This entry records a search among 12 crystals of three elements for one with a transverse speed of sound of 1.400 km/s, within 0.100 km/s. Candidates are calculated one after another with r2SCAN, using the unnamed plane-wave code.

The candidates are listed below with their mean atomic mass, which is already known.

| candidate | structure | mean atomic mass (u) |
|---|---|---|
| Cr2Pd3Pt3 | Fmmm | 126 |
| Ta2CuW | P4/mmm | 152 |
| Rb2SeBr6 | Fm-3m | 81 |
| ZnSiAs2 | I-42d | 61 |
| VSnO4 | Cmmm | 39 |
| CoPtF6 | R-3 | 46 |
| Ti3NbC4 | Pm-3m | 36 |
| SbNO | I2_12_12_1 | 51 |
| AgInTe2 | P-4m2 | 119 |
| RbMnF3 | cubic perovskite | 39 |
| YAl2N3 | P-3m1 | 31 |
| NaSbSe2 | R-3m | 76 |

The choice is guided by earlier results for crystals of three elements: in these, the transverse speed of sound is mostly lower where the mean atomic mass is higher.

RbMnF3 is tried first and gives 2.788 km/s.

The value is above the target. The next candidate has a higher mean atomic mass: Rb2SeBr6, at 81 u, which gives 1.372 km/s.

With this result the crystal sought has been found, and the search ends.